### Finding the biaxial strain in the (010) plane that gives ZrTiO4 (P2/c) a target mean nearest-neighbour distance

Target: a mean nearest-neighbour distance of 1.907 Å ± 0.001 Å for ZrTiO4 (P2/c). The setting varied is biaxial strain in the (010) plane, and each run is a PBEsol calculation in Quantum ESPRESSO 7.5. The available settings are limited to -3, -2, -1 and 0 %.

Starting at 0 %, the value obtained is 1.927 Å. It is known that stretching a crystal usually moves its atoms apart. As the value at this point was too high, −1 % was chosen next and returned 1.917 Å. A straight line through the last two runs reaches the target at about −2.0 %. The nearest available setting is −2 %, which gives 1.907 Å. This meets the target within the tolerance, and the search finished after three runs.